This entry looks for the pressure at which Cu3Pt (Cu3Au type) has a Drude plasma energy of 6.617 eV, within 0.010 eV. The runs use PBEsol in VASP. The choice of setting is limited to 0, 3, 6, 9 and 12 GPa.

First run: 6.829 eV at 12 GPa. The first run sat at the edge of the available settings. It came out too high. Settings on only one side are left to try. The run with 6 GPa gives 6.729 eV. The next setting comes from a straight line through the last two runs, which gives about −0.7 GPa. The nearest available choice is 0 GPa. The run there gives 6.623 eV. That is within the allowed distance from 6.617 eV. The search is complete.